Using SCAN in VASP 6.6.1, we compute the minimum direct gap of 8 crystals that contain potassium one by one until a candidate reaches 3.2 eV within 0.1 eV. The following table gives the known mean atomic mass of each candidate.

```
candidate  structure  mean atomic mass (u)
KPTeH2O3          Cm                 30.96
KCdCClO3       P-6m2                 35.28
K2PdBr4       P4/mmm                 72.03
KO          P6_3/mmc                 27.55
K2PdO2          Immm                 43.32
K4ZnP2          R-3m                 40.53
KScF4          I-4m2                 26.67
KSnAs         P6_3mc                 77.58
```

The choice of candidates follows a trend seen in earlier results for crystals that contain potassium. In these, a higher mean atomic mass usually comes with a smaller minimum direct gap. Our first calculation, for K4ZnP2, gives 1.4 eV. A lower mean atomic mass should raise the result, so we calculate KScF4, with 26.67 u, and find 6.4 eV. From a straight line through the two most recent results, the target corresponds to a mean atomic mass of about 35.54 u. The closest remaining crystal is KCdCClO3 (35.28 u), with a result of 2.1 eV. A straight line through the last two results puts the target at a mean atomic mass of about 33.08 u. Of the remaining candidates, KPTeH2O3 comes closest (30.96 u) and gives 3.5 eV. The results to date and the search rule narrow the mean atomic mass of the wanted crystal to the range from 30.96 u to 35.28 u. No candidate that we have not yet tried falls within it, so the search stops after four runs. The closest value comes from KPTeH2O3, at 3.5 eV.